## Crystals of space group Pnnm: looking for a suitable mean nearest-neighbour distance

Among 8 crystals of space group Pnnm, the aim was to find one whose mean nearest-neighbour distance is 2.2069 Å, give or take 0.0100 Å. Each candidate was calculated in turn with revPBE, using SIESTA 5.4.2. The mean atomic mass of each candidate, which was already available, is shown in the table that follows.

| candidate | mean atomic mass (u) |
|---|---|
| NiP2 | 40.21 |
| NiPb2 | 157.70 |
| PtS2 | 86.40 |
| NiAs2 | 69.51 |
| IrS2 | 85.45 |
| RuS2 | 55.06 |
| CuS2 | 42.56 |
| NiSb2 | 100.74 |

I chose candidates with one trend in mind: in earlier results for crystals of space group Pnnm, those with a higher mean atomic mass tend to have a larger mean nearest-neighbour distance.

For IrS2, the first candidate, the mean nearest-neighbour distance came out as 2.3767 Å. Too high, so I moved to a crystal with a lower mean atomic mass, namely CuS2 (42.56 u), which gave 2.2007 Å. So the answer is CuS2, at 2.2007 Å, found in two runs.